At which pressure does the minimum direct gap of GaN (wurtzite) reach 3.00 eV, within 0.02 eV? Calculations with G0W0@PBE in VASP 6.6.1 answer this. Before these calculations, the structures had been relaxed with PBE. Only the values 0, 2.5, 5, 7.5 and 10 GPa can be sampled in the calculations.

The starting point is 0 GPa. It gives 2.82 eV. Run one used the outermost setting, and the value came out too low. The remaining settings are all on one side. The search moved to 5 GPa. This run gave 3.07 eV. The last two runs, joined by a straight line, point to about 3.6 GPa. At 2.5 GPa, the nearest available setting, the result is 2.95 eV. No setting meets the target. The settings 2.5 GPa and 5 GPa are neighbours, and the target of 3.00 eV lies between their results. Neither result is within the tolerance. The closest is 2.5 GPa, with 2.95 eV. A straight line between the two results reaches the target at about 3.5 GPa.